A search of crystals that contain bismuth by formation energy

Among 12 crystals that contain bismuth, one with a formation energy of -0.897 eV/atom is wanted. Results within 0.100 eV/atom count as a match. The formation energy comes from PBEsol calculations in the unnamed code, done for one candidate after another. Earlier calculations provide the volume per atom of all candidates. These values are listed below.

| candidate | structure | volume per atom (Å³) |
|---|---|---|
| Cu4Bi3SbS8 | Pm | 20.9 |
| FeRuBi2O6 | R3 | 12.1 |
| In2BiN | P4/nmm | 21.5 |
| InBi2N3 | P-3m1 | 15.2 |
| ZnBi2O6 | Pmn2_1 | 13.4 |
| Li4TaNb2BiO12 | R3 | 10.7 |
| TlBi | CsCl type | 29.4 |
| Tl4Bi3Sb | I4/mmm | 29.6 |
| YBi | rock salt | 30.3 |
| MnBiO3 | R3c | 12.0 |
| Sr2Mn2ZnBi3 | I4mm | 27.4 |
| LaAl2BiO6 | P4_2/mcm | 10.7 |

The choice of candidate follows earlier results. For crystals that contain bismuth, the volume per atom and the formation energy mostly rise together. I started with In2BiN. The calculation gives 0.278 eV/atom. The value lies above the target. A crystal with a smaller volume per atom is therefore next. This is FeRuBi2O6, at 12.1 Å³. The result is -1.109 eV/atom. I drew a straight line through the last two results. It meets the target at a volume per atom of roughly 13.5 Å³. ZnBi2O6 is nearest to this, with 13.4 Å³, and gives -0.880 eV/atom. The result lies within the tolerance. This crystal is the answer, found after three runs.